Searching among crystals that contain indium for a crystal with a chosen estimated Vickers hardness

Target for this search: an estimated Vickers hardness of 3.53 GPa, within 0.30 GPa, among 15 crystals that contain indium. Candidates are calculated in turn with PET-OMAD-S in UPET.

Each candidate's bulk modulus, taken from earlier calculations, appears in the following table.

```
candidate   structure  bulk modulus (GPa)
In4As3P         P-43m                55.8
Al3InAs2N2      P-4m2               108.4
InAlN2           P3m1               159.3
AlIn5N6          P3m1               140.6
In2AsP         Pmn2_1                58.9
AlGaIn3Sb5         Cm                45.6
AlGaIn4P6        P3m1                69.6
AlIn5As3P3         Pm                61.2
Ga2InAs3         P3m1                59.1
Al2Ga3InN6         R3               174.7
Ga3In2Sb5         R3m                44.6
Al2InAs2P        P3m1                65.5
Al3InSb4          R3m                48.7
GaIn2P3          P3m1                68.4
GaIn3N4            Cm               138.1
```

Earlier results for crystals that contain indium show that those with a higher bulk modulus mostly have a higher estimated Vickers hardness. This guides the choice among the candidates.

The first candidate is AlIn5As3P3, with an estimated Vickers hardness of 4.37 GPa. Since the result is above the target, Al3InSb4 is chosen next for its lower bulk modulus of 48.7 GPa. Its result is 3.97 GPa. Since the result is too high, Ga3In2Sb5 is chosen next for its lower bulk modulus of 44.6 GPa, and it gives 3.40 GPa. The search is complete after three runs, since this crystal meets the target.